Among 11 crystals of space group Fm-3m, we look for a shear modulus of 91.5 GPa. Anything within 2.0 GPa will do. The shear modulus comes from SevenNet-l3i5 calculations in SevenNet, done for one candidate after another. From earlier calculations, we have the following values of formation energy.

```
candidate  formation energy (eV/atom)
Fe7Ni                          0.0083
Ba2ScZrO6                     −3.0275
Ba2ZrTiO6                     −3.1619
K2WCl6                        −1.4057
Ti2GeSnO6                     −2.0553
Ba2ScHfO6                     −3.1041
Fe3W                          −0.0073
Ba2HfTiO6                     −3.2288
Sc6In2O                       −0.9969
Ba2ScTiO6                     −2.9737
Sr2NbAlO6                     −2.9546
```

Here a rule from crystals of space group Fm-3m helps. As the formation energy goes up, the shear modulus mostly goes down in these crystals. We choose accordingly.

The first candidate is Ti2GeSnO6. Its shear modulus comes out at 87.4 GPa.

Since the value is too low, a crystal with a lower formation energy is chosen next. This is Sr2NbAlO6, with −2.9546 eV/atom, and it gives 92.3 GPa.

We have found the crystal we were looking for. The search is over.